## The formation energy of crystals that contain hafnium and the search for a prescribed value

It is asked which of 14 crystals that contain hafnium has a formation energy of -1.3406 eV/atom, within 0.1000 eV/atom. The formation energy is calculated with RPBE in SIESTA for one candidate at a time.

The mean atomic mass of each candidate is already known and is listed in the table below.

<table>
<tr><th>candidate</th><th>structure</th><th>mean atomic mass (u)</th></tr>
<tr><td>HfTiN2</td><td>P4/mmm</td><td>64</td></tr>
<tr><td>ZrHfO4</td><td>P2_1</td><td>56</td></tr>
<tr><td>Hf2Cu</td><td>I4/mmm</td><td>140</td></tr>
<tr><td>ZrHfSi2O8</td><td>Immm</td><td>38</td></tr>
<tr><td>HfP</td><td>P6_3/mmc</td><td>105</td></tr>
<tr><td>ZrHfO4</td><td>P4/nbm</td><td>56</td></tr>
<tr><td>Hf2Ti3O10</td><td>R-3m</td><td>44</td></tr>
<tr><td>HfN</td><td>wurtzite</td><td>96</td></tr>
<tr><td>HfTaC</td><td>R3m</td><td>124</td></tr>
<tr><td>Hf2Ti2C3N</td><td>R-3m</td><td>63</td></tr>
<tr><td>RbLaHf2O6</td><td>P4/mmm</td><td>68</td></tr>
<tr><td>BaSrHfTiO6</td><td>F-43m</td><td>55</td></tr>
<tr><td>HfTiWN3</td><td>P3m1</td><td>75</td></tr>
<tr><td>KHf2BiO6</td><td>Amm2</td><td>70</td></tr>
</table>

The selection makes use of the observation, from earlier results for crystals that contain hafnium, that a higher mean atomic mass is mostly accompanied by a higher formation energy.

A value of -2.8769 eV/atom results for Hf2Ti3O10, the first candidate. To raise the result, a crystal with a higher mean atomic mass is required, and HfN, with 96 u, is selected. It gives -1.3291 eV/atom. The target of -1.3406 eV/atom is met within the tolerance, and the search among the crystals ends here.